This search targets a surface energy of 0.416 J/m² (within 0.030 J/m²) among 13 films with (11-20) faces. I calculate candidates one by one with PBE in GPAW.

The table gives the mean nearest-neighbour distance of every candidate, as obtained in earlier calculations.

| candidate | crystal structure | film | mean nearest-neighbour distance (Å) |
|---|---|---|---|
| Na2PtC2(11-20) | P-3m1 | 9.1 Å | 1.919 |
| AuGe2SbTe5(11-20) | P3m1 | 4.2 Å | 2.722 |
| Pb2TeSe(11-20) | R-3m | 9.0 Å | 2.933 |
| SiPbC2(11-20) | P3m1 | 8.6 Å | 2.006 |
| SrMgTeSe(11-20) | R3m | 4.3 Å | 2.710 |
| SiGeC(11-20) | P3m1 | 8.3 Å | 1.939 |
| BP(11-20) | R-3m | 6.4 Å | 1.806 |
| Al2InP2N(11-20) | P3m1 | 3.7 Å | 2.127 |
| ZnCdSe2(11-20) | R3m | 8.4 Å | 2.489 |
| GaAs(11-20) | NiAs type | 3.8 Å | 2.632 |
| Be2Cd2TeS3(11-20) | P3m1 | 7.8 Å | 2.273 |
| BaCd2TeC(11-20) | P3m1 | 6.6 Å | 2.466 |
| AlGa2As3(11-20) | P3m1 | 10.2 Å | 2.474 |

Among films with (11-20) faces, a larger mean nearest-neighbour distance has mostly gone with a lower surface energy in earlier results, and I rely on this to choose among the candidates. SrMgTeSe(11-20) is calculated first and gives 0.335 J/m². The value lies below the target, so I select ZnCdSe2(11-20), with a smaller mean nearest-neighbour distance of 2.489 Å. I find 0.246 J/m². ZnCdSe2(11-20) does not follow the rule of thumb, indicating that factors other than the mean nearest-neighbour distance also count. Since the value is too low, the next candidate should have a smaller mean nearest-neighbour distance. I take BaCd2TeC(11-20) (2.466 Å), which yields 0.338 J/m². Too low. A crystal with a smaller mean nearest-neighbour distance comes next, namely Be2Cd2TeS3(11-20) at 2.273 Å, which gives −0.149 J/m². Against expectation, Be2Cd2TeS3(11-20) moves the result away from the target. The mean nearest-neighbour distance clearly does not tell the whole story. Since the value is too low, the next candidate should have a smaller mean nearest-neighbour distance. I take Na2PtC2(11-20) (1.919 Å), which yields 0.409 J/m². I therefore take this crystal as the one I was looking for, since its result meets the target within the tolerance. In total I made five runs.